The goal is a Debye temperature of 277.49 K, within 20.00 K. We test 10 crystals that contain aluminium one by one, using MACE-MPA-0+D3(BJ) in MACE.

The table lists the mean nearest-neighbour distance of each candidate, taken from earlier calculations.

```
candidate   structure  mean nearest-neighbour distance (Å)
LaAlCu2O4        C2/m                                1.908
AlGaBi2O6         R-3                                2.025
CaHfAl2O6      P4/mmm                                1.968
Hf2AlPt2Sb      I-42d                                2.663
AlGaS3            R32                                2.378
LiAlCd2Te4      I-42m                                2.688
AlIn5WO12          P1                                1.988
LaScAl2O6       P-3m1                                1.934
YAl2CNO          R-3m                                1.984
CaAlGa3O7          P1                                1.847
```

For crystals that contain aluminium, mean nearest-neighbour distance and Debye temperature mostly move in opposite directions in earlier results. A larger mean nearest-neighbour distance therefore suggests a lower Debye temperature. For CaAlGa3O7, the first candidate, the Debye temperature is 427.68 K. Since the value is too high, we try AlGaBi2O6. Its mean nearest-neighbour distance of 2.025 Å is larger. The result is 419.42 K. This is too high, so a crystal with a larger mean nearest-neighbour distance is next: AlGaS3, with 2.378 Å. It gives 407.43 K. Too high, so a crystal with a larger mean nearest-neighbour distance is tried: Hf2AlPt2Sb, at 2.663 Å, which gives 273.94 K. This crystal matches the target of 277.49 K. No further candidates are needed.